Search over strain along [11-20] under uniaxial stress for the wanted volume per atom of TaNbN2 (P-6m2)

The question for TaNbN2 (P-6m2) is at which strain along [11-20] under uniaxial stress its volume per atom reaches 10.50 Å³, within 0.01 Å³. We are answering it with LDA calculations in VASP. Runs are only possible at 0, +1.5, +3 and +4.5 %.

The first run, at +1.5 %, gives 10.59 Å³.

So far the result is too high. Since stretching a crystal usually gives it more volume, we moved to 0 % next, and that gave 10.50 Å³.

With that inside the tolerance, we can stop. The search used two runs altogether.